Calculations with PBEsol in GPAW 26.7.0 are used to find a pressure for CdHgSeS (R3m). At that setting, the density should equal 6.681 g/cm³ within 0.020 g/cm³. The choice of setting is limited. A run can be made at 0, 1, 2 and 4 GPa only.

The search starts at 0 GPa, which gives 6.576 g/cm³.
So far the result is too low. It is known that pressure raises the density. The search therefore moves to 2 GPa. The value there is 6.796 g/cm³.
A linear estimate from the last two results points to about 1.0 GPa. We take the closest setting, 1 GPa, and obtain 6.689 g/cm³.
The result is close enough to 6.681 g/cm³. The search is complete after three runs.